The question is which of 11 films that contain silicon has a work function of 3.6 eV, within 0.1 eV. The work function is calculated for one candidate at a time, with r2SCAN in the unnamed plane-wave code. For each candidate, earlier calculations provide the mean nearest-neighbour distance. The table collects these values.

| candidate | crystal structure | film | mean nearest-neighbour distance (Å) |
|---|---|---|---|
| TiNbSi4(010) | Amm2 | 3.5 Å | 2.432 |
| SrPt2Si(11-20) | P6_222 | 4.1 Å | 2.445 |
| CuSiAsS(11-20) | R3m | 5.6 Å | 2.212 |
| SrSi2(001) | P4_132 | 6.6 Å | 2.625 |
| Y2AlSi2(100) | Immm | 8.2 Å | 2.661 |
| Zr2WSi2(100) | P4/mbm | 6.7 Å | 2.587 |
| NiIrSi2(010) | Pmc2_1 | 11.9 Å | 2.307 |
| LaNi2SiSn(100) | I4mm | 8.5 Å | 2.414 |
| Co2NiSi6(100) | I4/mmm | 5.6 Å | 2.281 |
| ScZrHf2Si4(100) | – | 11 Å, Sc at the surface | 2.601 |
| Ta18Al19Si2(10-11) | – | 13 Å, Si at the surface | 2.624 |

Earlier results for films that contain silicon help here. In them, mean nearest-neighbour distance and work function mostly move in opposite directions. The choice of candidate follows from this.

The search begins with Zr2WSi2(100), which gives 3.9 eV.

The value lies above the target. So the next candidate should have a larger mean nearest-neighbour distance. We take Y2AlSi2(100), whose mean nearest-neighbour distance is 2.661 Å. The result is 3.6 eV.

This crystal meets the target within the tolerance. No further candidates are needed.